Which biaxial strain in the (001) plane gives Al2CdTe4 (I-4) a minimum direct gap of 1.65 eV, within 0.01 eV? This is found by calculation, with LDA in GPAW. Calculations are limited to -3, -1.5, 0, +1.5 and +3 %.

The search begins at −3 %, which gives 1.80 eV. The first run used the setting at one end of the range, and its value was too high. Only settings on one side remain, so −1.5 % is next. It gives 1.78 eV. Right direction, too short a step. At +1.5 %, further on, the value is 1.65 eV. The result is within the tolerance. The search is complete after three runs.

Table of runs, in order of calculation.

| strain (%) | minimum direct gap (eV) |
|---|---|
| −3 | 1.80 |
| −1.5 | 1.78 |
| 1.5 | 1.65 |